**Searching crystals of space group P1 that contain oxygen for a target band gap**

This section searches 9 crystals of space group P1 that contain oxygen for a band gap of 3.130 eV, with a tolerance of 0.060 eV. Each candidate is calculated in turn with PBE+D3(BJ) using VASP 6.6.1. The table below lists the mean nearest-neighbour distance of every candidate, taken from earlier calculations.

| candidate | mean nearest-neighbour distance (Å) |
|---|---|
| Bi3As5O12 | 1.8513 |
| Li4H4SeSO10 | 1.4677 |
| As5P3O12 | 1.7120 |
| NaLiH8C6N6O8 | 1.2149 |
| ZnBe10CdO12 | 1.6648 |
| Si2GeSnO8 | 1.6923 |
| NbWMo2O8 | 2.0320 |
| SiGe2CN4O2 | 1.5895 |
| Sb3As5O12 | 1.8436 |

Within crystals of space group P1 that contain oxygen, earlier results link a larger mean nearest-neighbour distance to a smaller value of band gap in most cases. The candidates are chosen accordingly.

1. The calculation for Bi3As5O12, taken first, yields 2.650 eV.
2. To raise the value, the next candidate is As5P3O12, with a smaller mean nearest-neighbour distance of 1.7120 Å. Its result is 3.016 eV.
3. A linear estimate from the last two results puts the target near a mean nearest-neighbour distance of 1.6686 Å. The nearest remaining candidate is ZnBe10CdO12 (1.6648 Å), which yields 3.309 eV.
4. Too high a value calls for a larger mean nearest-neighbour distance, so Si2GeSnO8 (1.6923 Å) follows. It gives 3.055 eV.

After four runs, the search is closed without a result. The rule used to guide it, combined with the values found, requires a mean nearest-neighbour distance between 1.6648 Å and 1.6923 Å, and none of the candidates not yet tried lies in that range. Of the crystals computed, Si2GeSnO8 came closest, with 3.055 eV.